For SiGeO4 (Cc), the goal is a strain normal to the plane of 0.379 %, with a tolerance of 0.040 %. The setting to vary is the biaxial strain in the (001) plane, and each run is a PBE calculation in VASP. The available runs cover -1.6, -0.8, +0.8 and +1.6 % and nothing in between.

Starting from −0.8 %, the calculation gives 0.231 %. It is known that a crystal that is stretched in a plane usually gets thinner across it. With the current value too low, the search moves to −1.6 % and obtains 0.391 %. This lies close enough to the target to end the search. An interpolation between the runs places exactly 0.379 % near −1.540 %.